The question for AlB5N6 (P-62m) is at which biaxial strain in the (0001) plane its minimum direct gap reaches 3.25 eV, within 0.02 eV. We answer it with PBE+D3(BJ) calculations in VASP 6.6.1. Keep in mind that the calculations can only be done at 0, +1.5, +3 and +4.5 %.

We start at 0 % and get 3.36 eV. Too high at the very first setting, which was already at the edge of the range. So the search can only continue on one side, and +3 % is the next stop. It returns 3.12 eV. The straight line through the two most recent runs hits the target around +1.4 %. At +1.5 %, the nearest available setting, we get 3.24 eV. Close enough to the target of 3.25 eV, so we are done after three runs.